This part of the report searches for the biaxial strain in the (001) plane that gives ScAl2InN4 (I-4) a volume per atom of 12.29 Å³, within 0.01 Å³, based on calculations with PBEsol in VASP 6.6.1. Only the settings -3, -2, -1 and 0 % were available for the runs.

The first run, at 0 %, gives 12.46 Å³. It is known that stretching a crystal usually gives it more volume. As the current value was too high, this pointed towards -2 %, and that run returned 12.29 Å³. As this falls within the allowed deviation from 12.29 Å³, the search stopped here, having taken two runs in total.